The aim is to find which of 11 crystals of space group Fm-3m has a minimum direct gap of 1.46 eV, within 0.10 eV. The minimum direct gap is calculated for one candidate at a time, with PW91 in GPAW 26.7.0. Earlier calculations provide the mean nearest-neighbour distance of the candidates. The following table summarises them.

| candidate | mean nearest-neighbour distance (Å) |
|---|---|
| Mg2OsH6 | 1.84 |
| Cs2HfCl6 | 2.76 |
| Sr2CaMoO6 | 2.15 |
| ScTaGe2O6 | 2.16 |
| Cs2GeCl6 | 2.65 |
| Cs2SnCl6 | 2.77 |
| Cs2SnBr6 | 2.95 |
| ZrZnF6 | 2.02 |
| Cs2PbCl6 | 2.85 |
| Sr2MoPbO6 | 2.19 |
| Cs2SnI6 | 3.21 |

Earlier results for crystals of space group Fm-3m show that those with a larger mean nearest-neighbour distance mostly have a smaller minimum direct gap. This guides the choice of candidates.

Beginning with Cs2SnCl6, the calculated minimum direct gap is 2.66 eV. Since the result lies above the target, a crystal with a larger mean nearest-neighbour distance is taken next: Cs2SnBr6, at 2.95 Å, which gives 1.44 eV. The result meets the target of 1.46 eV within the tolerance. This crystal is the one sought, and the search ends after two runs.